Calculations with PET-MAD-S 1.6 in UPET are carried out at several settings of pressure in order to determine where the mean nearest-neighbour distance of CaZrAg2Pb2 (P-62m) reaches 2.87 Å, within 0.01 Å. Runs can be carried out at 0, 2, 4 and 6 GPa only.

The search begins at 4 GPa, where the result is 2.89 Å. The present value is too high. As pressure usually brings the atoms closer together, the appropriate next setting is 6 GPa. The calculation at this setting gives 2.87 Å. This value agrees with the target of 2.87 Å within the tolerance, so no further run is required.